Searching crystals that contain nitrogen for a given minimum optical phonon frequency

We have 8 crystals that contain nitrogen and want the one whose minimum optical phonon frequency is 247.7 cm⁻¹, give or take 6.0 cm⁻¹. Using r2SCAN+D3(BJ)-ATM in the unnamed plane-wave code, we compute the minimum optical phonon frequency candidate by candidate.

The table below gives the mean atomic mass of each candidate, which is known beforehand.

```
candidate,structure,mean atomic mass (u)
ScAlN2,R-3m,25
ZnAlNO,Pmc2_1,31
GaN,wurtzite,42
Sc4InN5,I4/m,36
Al3InN4,P3m1,31
Al4B4As3PN4,P-6m2,29
BN,wurtzite,12
ScIn5N6,P31m,59
```

Among crystals that contain nitrogen, a higher mean atomic mass mostly goes with a lower minimum optical phonon frequency, according to earlier results. That helps us pick the next candidate. We begin with ZnAlNO, which gives 106.9 cm⁻¹. Too low, so we move to a lower mean atomic mass and try BN (12 u), which gives 487.7 cm⁻¹. The last two results, joined by a straight line, suggest a mean atomic mass of about 24 u. Nearest among the rest is ScAlN2 with 25 u, and it comes out at 224.4 cm⁻¹. Let's close this search. Our rule and the runs so far tell us the right crystal should sit between 12 u and 25 u in mean atomic mass. There is no remaining candidate in that interval. Of everything we computed, ScAlN2 came closest, with 224.4 cm⁻¹.